The task here is to find the biaxial strain in the (100) plane at which the volume per atom of In2CuSn2 (C2/c) comes to 22.749 Å³, within 0.030 Å³. We answer it by calculation with PBEsol in VASP. For this question the available settings are -1, -0.5, 0, +0.5 and +1 %, and the answer must be drawn from among them.

The search starts at 0 %, where the calculation gives 22.877 Å³. It helps here to recall that stretching a crystal usually gives it more volume. The value obtained so far is too high, so the next run uses -0.5 %, on the side this indicates, and yields 22.729 Å³. This is close enough to the target, and no further run is needed.